Out of 9 crystals that contain magnesium, we want the one with a minimum direct gap of 2.309 eV, within 0.100 eV. Calculations use PBE in VASP 6.6.1 and treat one candidate at a time. The table below lists the formation energy for each candidate, taken from earlier calculations.

| candidate | formation energy (eV/atom) |
|---|---|
| Mg3Zn2CdTe6 (P3m1) | −0.652 |
| Cs2Mg3SeN2 (P6/mmm) | −0.318 |
| MgTe (wurtzite) | −0.878 |
| MgHfIn2O6 (P-6m2) | −2.176 |
| Mg2ZnAsP (P3m1) | −0.504 |
| CaMg7Si4 (P-43m) | −0.178 |
| Sr2MgNb2PbO9 (P-3m1) | −2.677 |
| SrLi8MgB4O12 (P2/m) | −2.413 |
| Mg3SO2 (P-3m1) | −2.090 |

In earlier work on crystals that contain magnesium, crystals with a higher formation energy mostly had a smaller minimum direct gap. We rely on this trend, within crystals that contain magnesium, to pick the next candidate. Our first candidate, Mg3Zn2CdTe6, gives 1.069 eV. With the value too low, the next choice is MgTe, which has a lower formation energy of −0.878 eV/atom and gives 2.365 eV. That makes it the crystal we set out to find.